### AlGa2InSe6 (R3): the strain along [0001] under uniaxial stress that gives a chosen volume per atom

For AlGa2InSe6 (R3), the strain along [0001] under uniaxial stress is sought at which the volume per atom equals 21.727 Å³ to within 0.020 Å³. The runs use PBEsol in VASP 6.6.1. Calculations can be done at -3, -2, -1 and 0 % and at no other setting.

The search begins at 0 %, with a result of 22.042 Å³.
It is known that stretching a crystal usually gives it more volume. With the current value too high, the search continues at -1 %, which yields 21.929 Å³.
A straight line through the two latest results crosses the target near -2.8 %. The closest available setting is -3 %, and it yields 21.715 Å³.
The result lies close enough to 21.727 Å³, so the search stops after three runs.